The aim is to find the share of Cu replaced by Ru at which Cu (fcc) has a volume per atom of 13.170 Å³, to within 0.070 Å³. Runs are made with PBEsol in VASP. Possible runs are restricted to the settings 0, 25, 50, 75 and 100 %.

The first run, at 50 %, gives 12.583 Å³.

The value is below the target. With a single point the direction is not yet known, so we try 0 % next and get 11.347 Å³.

Drawing a straight line through the last two points puts the target near 74 %. We run at 75 %, the closest setting, and get 13.033 Å³.

The value came closer but is still short of the target, so we continue to 100 % and get 13.380 Å³.

The best that the available settings offer is 75 %, with 13.033 Å³, and that is still outside the tolerance. The target 13.170 Å³ lies between the results for the neighbouring settings 75 % and 100 %. A straight line through those two results crosses the target at about 85 %.

The table below lists all runs described above, in the order in which they were made.

| share replaced (%) | volume per atom (Å³) |
|---|---|
| 50 | 12.583 |
| 0 | 11.347 |
| 75 | 13.033 |
| 100 | 13.380 |